## Screening crystals that contain phosphorus for a set value of minimum optical phonon frequency

Candidates from a set of 12 crystals that contain phosphorus are calculated in turn, with AM05 in SIESTA 5.4.2, until one has a minimum optical phonon frequency within 2.0 cm⁻¹ of 66.9 cm⁻¹.

The mean atomic mass of each candidate is already known and is listed below.

```
candidate  structure  mean atomic mass (u)
YGaP2          P-4m2                 55.14
Li3LaBiP        P3m1                 66.61
AlIn2P3         Imm2                 58.26
CaPd2P2       I4/mmm                 62.97
GaTlAsP         Pmm2                 95.00
GaInP2           R3m                 61.62
InB3P4         P-43m                 33.89
Ga2AsP           R3m                 61.34
Li3LaAsP        P3m1                 44.27
GaInAsP         Pmm2                 72.61
Ta2SbPS2          Cm                 96.46
NiP        NiAs type                 44.83
```

The choice is guided by earlier results for crystals that contain phosphorus. In these, a higher mean atomic mass mostly accompanies a lower minimum optical phonon frequency. Ta2SbPS2 is calculated first and gives a minimum optical phonon frequency of 63.3 cm⁻¹. Since the value is too low, the search moves to a lower mean atomic mass. GaTlAsP, with 95.00 u, gives 49.7 cm⁻¹. The result for GaTlAsP moved away from the target, against the rule of thumb. The mean atomic mass is evidently not all that counts. The search continues. To raise the value, a candidate with a lower mean atomic mass is taken: GaInAsP, at 72.61 u. The result is 68.2 cm⁻¹. The target was 66.9 cm⁻¹. This crystal meets it within the tolerance, so the search stops here.